Calculations with B1WC in VASP 6.6.1 were run to find the biaxial strain in the (001) plane that brought the minimum direct gap of Ca2GeO4 (I4/mmm) to 5.53 eV within 0.02 eV. The structures were not relaxed in these runs. They had been relaxed earlier with HSE06. Only the settings -1.5, -0.75, 0, +0.75 and +1.5 % were available for runs.

The first run, at +0.75 %, gave 5.28 eV.

The first value was below the target. A probe at −0.75 % was made next and yielded 5.44 eV.

A linear estimate from the last two results put the target at about −1.59 %. The run was made at −1.5 %, the closest setting, and gave 5.52 eV.

That value lay within the tolerance, and the search was closed.

A complete log of the runs, in order of execution, follows.

| strain (%) | minimum direct gap (eV) |
|---|---|
| 0.75 | 5.28 |
| −0.75 | 5.44 |
| −1.5 | 5.52 |